I looked for a defect formation energy of 4.80 eV, within 0.10 eV, among 13 selenium interstitials. Each candidate was calculated in turn, using rev-vdW-DF2 in VASP. Below is what earlier calculations give for the maximum shift of a host atom of each candidate.

```json
[
  {"candidate": "PtSe2", "crystal structure": "CdI2 type", "defect": "Se interstitial, +2.4% biaxial strain in the (0001) plane, cell of 28 atoms", "max. shift of a host atom (Å)": 1.46},
  {"candidate": "PtSeS", "crystal structure": "P3m1", "defect": "Se interstitial, cell of 37 atoms", "max. shift of a host atom (Å)": 1.37},
  {"candidate": "GeSb2Se4", "crystal structure": "R3m", "defect": "Se interstitial, cell of 29 atoms", "max. shift of a host atom (Å)": 1.19},
  {"candidate": "ZrTaSnSe6", "crystal structure": "P3m1", "defect": "Se interstitial, cell of 37 atoms", "max. shift of a host atom (Å)": 1.19},
  {"candidate": "WMoTe3Se", "crystal structure": "P3m1", "defect": "Se interstitial, cell of 25 atoms", "max. shift of a host atom (Å)": 0.36},
  {"candidate": "WMoSe4", "crystal structure": "P-6m2", "defect": "Se interstitial, cell of 25 atoms", "max. shift of a host atom (Å)": 0.34},
  {"candidate": "GeBiSbSe4", "crystal structure": "R3m", "defect": "Se interstitial, cell of 29 atoms", "max. shift of a host atom (Å)": 1.18},
  {"candidate": "AlSe", "crystal structure": "C2/m", "defect": "Se interstitial, cell of 37 atoms", "max. shift of a host atom (Å)": 1.10},
  {"candidate": "SiSe2", "crystal structure": "Ibam", "defect": "Se interstitial, +1.5% biaxial strain in the (100) plane, cell of 37 atoms", "max. shift of a host atom (Å)": 0.91},
  {"candidate": "WSe2", "crystal structure": "P6_3/mmc", "defect": "Se interstitial, +0.5% biaxial strain in the (0001) plane, cell of 25 atoms", "max. shift of a host atom (Å)": 0.33},
  {"candidate": "Hf2TiSe6", "crystal structure": "C2/m", "defect": "Se interstitial, cell of 28 atoms", "max. shift of a host atom (Å)": 1.20},
  {"candidate": "MoTeSe", "crystal structure": "P6_3mc", "defect": "Se interstitial, cell of 25 atoms", "max. shift of a host atom (Å)": 0.37},
  {"candidate": "WTeSe", "crystal structure": "P-6m2", "defect": "Se interstitial, cell of 25 atoms", "max. shift of a host atom (Å)": 0.34}
]
```

Earlier results help here. For selenium interstitials, those with a larger maximum shift of a host atom mostly show a lower defect formation energy. So the maximum shift of a host atom guides the search.

The Se interstitial in ZrTaSnSe6 came first, with a result of 1.99 eV.

The value was too low, so the next candidate needed a smaller maximum shift of a host atom. The Se interstitial in WSe2 has 0.33 Å. Its result was 4.81 eV.

That matches 4.80 eV within the tolerance. This is the one. It took two runs.